## Picking a crystal by its band gap from crystals of two elements

In this exercise I search 10 crystals of two elements for a band gap of 1.85 eV, within 0.09 eV, calculating one candidate at a time with LDA in PySCF 2.15.1. For the structures themselves I relied on a prior relaxation with HSE06+D3.

The mean atomic mass of each candidate is already known and listed below.

```
candidate  structure  mean atomic mass (u)
HgCl2       fluorite                    90
HfS3          P2_1/m                    69
Se2C          rutile                    57
SnS2            R-3m                    61
Te2C          rutile                    89
CO2           rutile                    15
Bi2Te3           R3m                   160
ZrS2       CdI2 type                    52
InSe        P6_3/mmc                    97
NiO2       CdI2 type                    30
```

To pick candidates, I rely on what earlier results show for crystals of two elements: those with a higher mean atomic mass mostly have a smaller band gap.

My first calculation is for HgCl2 (fluorite), which gives 0.00 eV. Too low. The next candidate should have a lower mean atomic mass, so I pick Se2C (57 u), which gives 2.37 eV. From a linear estimate through the last two results, I expect the target near a mean atomic mass of 64 u. The closest remaining candidate is SnS2, at 61 u. It yields 1.30 eV. At this point I have to report that the search found nothing. From the rule I followed and the results collected, the mean atomic mass of the wanted crystal should lie between 57 u and 61 u. No candidate still on my list has a mean atomic mass in that range. For comparison, the closest result was Se2C's, 2.37 eV.